One candidate at a time, the change in volume per atom of 13 silver-doped crystals is calculated with PET-OMAD-S in UPET 0.3.1 until one comes to −2.6 % within 0.2 %. The table sets out the distance to the site's neighbours of every candidate, as known from earlier calculations.

| candidate | crystal structure | defect | mean distance to neighbours (Å) |
|---|---|---|---|
| ZnGaInTe4 | I-4 | Ag-doped, cell of 35 atoms | 2.7563 |
| CuAu | P4/mmm | Ag-doped, cell of 32 atoms | 2.7228 |
| TlMo3Se3 | P6_3/m | Ag-doped, cell of 28 atoms | 3.4625 |
| KBi2 | cubic Laves | Ag-doped, cell of 24 atoms | 3.1325 |
| IrRu | R-3m | Ag-doped, cell of 32 atoms | 2.7372 |
| LiBC | P6_3/mmc | Ag-doped, cell of 54 atoms | 2.4466 |
| CaZn2Sb2 | P-3m1 | Ag-doped, cell of 30 atoms | 3.0024 |
| Li3Pb | Fm-3m | Ag-doped, cell of 32 atoms | 2.8327 |
| ScCu2 | I4/mmm | Ag-doped, cell of 27 atoms | 2.7404 |
| InNi | P6/mmm | Ag-doped, cell of 36 atoms | 2.6086 |
| LaCuO3 | R-3c | Ag-doped, cell of 40 atoms | 2.0954 |
| SrCaZn4P4 | C2/m | Ag-doped, cell of 30 atoms | 2.5197 |
| Na2HgSn | F-43m | Ag-doped, cell of 32 atoms | 3.0523 |

Among silver-doped crystals, a larger distance to the site's neighbours has mostly gone with a smaller change in volume per atom in earlier results. The choice follows this.

The search starts with Ag-doped SrCaZn4P4, which gives 0.6 %. That is too high. The next candidate has a larger distance to the site's neighbours: Ag-doped KBi2 (3.1325 Å), which gives −2.9 %. By a linear estimate, the target corresponds to a distance to the site's neighbours of about 3.0800 Å. Of the remaining candidates, Ag-doped Na2HgSn is closest at 3.0523 Å. Its result is −1.2 %. Search closed without a match. On the results so far and the rule guiding the search, the wanted crystal should have a distance to the site's neighbours between 3.0523 Å and 3.1325 Å, but none of the untried candidates falls within that range. The nearest result was that of Ag-doped KBi2, at −2.9 %.